Which of 9 crystals of three elements has a mean nearest-neighbour distance of 1.8225 Å, to within 0.0300 Å? To answer this, candidates are calculated one after another with MACE-MPA-0 in MACE 0.3.16.

The mean atomic mass of each candidate is already known and is listed below.

```
candidate	mean atomic mass (u)
TiAl2Co (R3m)	40.19
VFeN2 (P-4m2)	33.70
RbAlH4 (I-4m2)	19.41
GaInSe2 (I222)	85.62
KFe2Hg9 (P6/mmm)	163.01
GaSbN2 (P3m1)	54.87
VMnP2 (P-3m1)	41.96
MgSO4 (Cmcm)	20.06
GeSn4C3 (P-43m)	72.94
```

In earlier results for crystals of three elements, the crystals with a higher mean atomic mass mostly also have a larger mean nearest-neighbour distance. The search makes use of this.

For TiAl2Co, the first candidate, the mean nearest-neighbour distance comes out as 2.5776 Å. As the result exceeds the target, the next candidate should have a lower mean atomic mass. RbAlH4, at 19.41 u, is chosen and yields 1.8473 Å. This result matches the target within the tolerance, so the crystal is the one being looked for. The search required two runs.